A search of crystals of space group Pmn2_1 that contain lead for a target Young's modulus

Here we search 8 crystals of space group Pmn2_1 that contain lead for one with a Young's modulus of 108.0 GPa, accepting a deviation of 5.0 GPa. The calculations, made one candidate at a time, use MACE-MPA-0 in MACE. Earlier calculations have already given the volume per atom of every candidate. These values are collected in the following table.

```
candidate	volume per atom (Å³)
CsRbPb2Br6	39.62
GePb2C	24.45
Zr2SiPb	21.43
Sc2SnPbO6	12.97
Sc2TiPbO6	12.36
Sc2HfPbO6	12.75
Pb2SeS	28.92
Sc2ZrPbO6	12.92
```

Among crystals of space group Pmn2_1 that contain lead, a larger volume per atom has mostly gone together with a lower Young's modulus in earlier results. This helps us decide which candidate to try next. Our starting candidate is Pb2SeS, whose Young's modulus is found to be 49.3 GPa. The result falls short of the target. Following the rule of thumb, we move to a smaller volume per atom and calculate Zr2SiPb, whose volume per atom is 21.43 Å³. The result is 109.9 GPa. This crystal meets the target within the tolerance, which concludes the search.